# Target volume per atom of AlCu2BS4 (I-4) reached through the biaxial strain in the (001) plane

At which biaxial strain in the (001) plane does the volume per atom of AlCu2BS4 (I-4) come to 16.057 Å³, within 0.020 Å³? This is determined with PBEsol in the unnamed plane-wave code. Calculations are available for -0.8, 0, +0.8 and +1.6 % only.

Starting at 0 %, a value of 15.835 Å³ is obtained. The result is too low, and stretching a crystal usually gives it more volume. The next setting is therefore +1.6 %, for which 16.051 Å³ is obtained. This is within the tolerance, and the search is ended.